The lattice parameter c of HfWN2 (P-6) depends on the share of Hf replaced by Zr. We seek the setting that gives 5.8785 Å, within 0.0010 Å, using calculations with PBE in VASP. Runs may be carried out at 0, 33.3, 66.7 and 100 %, and at no other settings.

The first run, at 33.3 %, gives 5.8640 Å.

The value falls short of the target, but one run does not tell us which way to proceed. We therefore try 100 %, which gives 5.8789 Å.

The result is within the tolerance, so the target of 5.8785 Å is met and no further runs are needed.

By interpolation between the runs, a value of precisely 5.8785 Å would be expected at about 98.2 %.